Matching a wanted mean nearest-neighbour distance for HfN (rock salt) by adjusting the pressure

We want the pressure at which HfN (rock salt) has a mean nearest-neighbour distance of 2.225 Å, to within 0.001 Å. The runs use PBEsol in GPAW. The available settings are 0, 3, 6 and 12 GPa. There are no runs at any other setting.

At 6 GPa, the result is 2.239 Å.

The value so far is too high. Since pressure usually brings the atoms closer together, the next setting to try is 12 GPa, on the side that this points to. It gives 2.225 Å.

That is close enough to 2.225 Å, within the tolerance, so the search ends after two runs.